# Finding a crystal with a set defect formation energy among gallium vacancies

The question is which of 9 gallium vacancies reaches a defect formation energy of 4.4 eV, within 0.2 eV. We answer it by calculating one candidate after the other with PET-OMat-S+D3(BJ) in UPET 0.3.1.

For each candidate, the table lists the outward shift of the neighbours from earlier calculations.

```
candidate   crystal structure                                                                  defect  mean outward shift of neighbours (Å)
GaAlSb2                  P3m1                              Ga vacancy (site 2 of 3), cell of 35 atoms                                 -0.33
AlGaInN3                 P3m1  Ga vacancy, −1.5% biaxial strain in the (0001) plane, cell of 23 atoms                                  0.20
Ga8Se7S                  P3m1                              Ga vacancy (site 5 of 8), cell of 47 atoms                                 -0.63
Sc3Ga2InN6               P3m1                              Ga vacancy (site 1 of 2), cell of 47 atoms                                  0.12
Ga5As4P                   R3m                              Ga vacancy (site 2 of 5), cell of 29 atoms                                 -0.28
Ga3InAs4                 Amm2                              Ga vacancy (site 2 of 2), cell of 31 atoms                                 -0.25
GaInO3                    R-3                                            Ga vacancy, cell of 39 atoms                                  0.21
AlGa4As5                  R3m                              Ga vacancy (site 1 of 4), cell of 39 atoms                                 -0.24
AlGa2As3                 P3m1                              Ga vacancy (site 1 of 2), cell of 23 atoms                                 -0.19
```

To choose the next candidate, we use a trend seen in earlier results for gallium vacancies: where the outward shift of the neighbours is larger, the defect formation energy is mostly higher as well.

1. First we calculate the Ga vacancy in AlGaInN3 and find 7.0 eV.
2. The result is above the target. We therefore try the Ga vacancy in AlGa2As3, with a smaller outward shift of the neighbours of -0.19 Å, and obtain 3.2 eV.
3. We fall short of the target, so the next candidate is the Ga vacancy in Sc3Ga2InN6, with a larger outward shift of the neighbours of 0.12 Å. Its result is 5.2 eV.

After three runs, the search ends without a match. Taken together, the results so far and the rule that guided the search place the wanted crystal at an outward shift of the neighbours between -0.19 Å and 0.12 Å, yet none of the untried candidates falls in that range. The closest result was that of the Ga vacancy in Sc3Ga2InN6, at 5.2 eV.